I want to find, among 11 crystals of space group Pm-3m, one with an elastic constant C11 of 100.7 GPa, within 5.0 GPa. I compute the candidates one after another with PBE in SIESTA. Known values of the volume per atom, from earlier calculations, for each candidate:

| candidate | volume per atom (Å³) |
|---|---|
| Sc3SnC | 18.702 |
| Sc3InC | 18.968 |
| GaBi3Br3 | 33.675 |
| Sc3SnN | 17.849 |
| Sc3AlC | 18.415 |
| Mg3GaP | 23.585 |
| La3InC | 29.215 |
| Sc3TlC | 18.977 |
| Sc3GeSn | 25.387 |
| La3AlP | 34.842 |
| Sc3GaC | 18.040 |

Earlier results for crystals of space group Pm-3m show that those with a larger volume per atom mostly have a lower elastic constant C11. I use this to guide the choice of the next candidate.

Run 1: Sc3InC, with an elastic constant C11 of 210.7 GPa. The value is above the target. I move to La3InC, whose volume per atom is larger (29.215 Å³), and obtain 107.6 GPa. The last value is too high. I continue with GaBi3Br3, whose volume per atom of 33.675 Å³ is larger, and get 82.7 GPa. I stopped the search after three runs. The results and the search rule point to a volume per atom between 29.215 Å³ and 33.675 Å³ for a crystal with a value near 100.7 GPa, yet no candidate I have not yet computed lies in this interval. Of the crystals computed, La3InC came closest, with 107.6 GPa.